The problem is to find the pressure at which the density of CuBr (zinc blende) reaches 5.353 g/cm³, within 0.010 g/cm³. Calculations with r2SCAN in GPAW are used to answer it. The admissible settings for a run are 0, 0.5, 1, 1.5 and 2 GPa. No other values can be treated.

The first run, at 0 GPa, gives 5.202 g/cm³.

As the value found so far is too low and pressure raises the density, the search continues with 0.5 GPa. The result at this setting is 5.254 g/cm³.

A linear estimate from the last two results places the target near 1.45 GPa. We therefore run at 1.5 GPa, the nearest setting available, and obtain 5.350 g/cm³.

The result is within the tolerance, so the target of 5.353 g/cm³ is met and no further runs are needed.